For Ni4SiSn3 (Pm), the density should reach 8.37 g/cm³, within 0.01 g/cm³. The biaxial strain in the (010) plane needed is found with PBEsol in VASP. The choice is limited to -1.5, 0, +1.5 and +3 %, since runs are possible only there.

A first run at 0 % yields 8.44 g/cm³.

+1.5 % comes next and gives 8.38 g/cm³. It was chosen because the value so far is too high and stretching a crystal usually lowers its density.

That lies close enough to the target of 8.37 g/cm³, and the search stops here.